Here, 8 crystals that contain yttrium are candidates for an effective electron mass of 0.469 mₑ, with a tolerance of 0.020 mₑ. Their effective electron masses are calculated singly with WC, run in GPAW, until one fits. All structures entered the calculations already relaxed, the relaxation having been done with PBEsol. The table below lists the candidates together with their minimum direct gap, as obtained in earlier calculations.

| candidate | minimum direct gap (eV) |
|---|---|
| YGaN2 (P-4m2) | 1.74 |
| Y2ZrO5 (C2/c) | 4.39 |
| LuYO3 (R32) | 4.22 |
| Y2ScAlO6 (R-3) | 4.38 |
| KYHf2S6 (Amm2) | 1.23 |
| NaYSO (Pmm2) | 1.98 |
| YAlO3 (R32) | 4.28 |
| YInO3 (R32) | 2.78 |

Previous results for crystals that contain yttrium reveal that the minimum direct gap and the effective electron mass tend to rise together, those with a larger minimum direct gap mostly having a larger effective electron mass. This helps to narrow the search. Beginning with Y2ScAlO6, the effective electron mass is found to be 0.851 mₑ. The result exceeds the target, and the search turns to a smaller minimum direct gap. The choice is LuYO3, at 4.22 eV, which yields 0.431 mₑ. The result falls short of the target, and the search turns to a larger minimum direct gap. The choice is YAlO3, at 4.28 eV, which yields 0.486 mₑ. This is the crystal the search was meant to find, and it took three runs to reach it.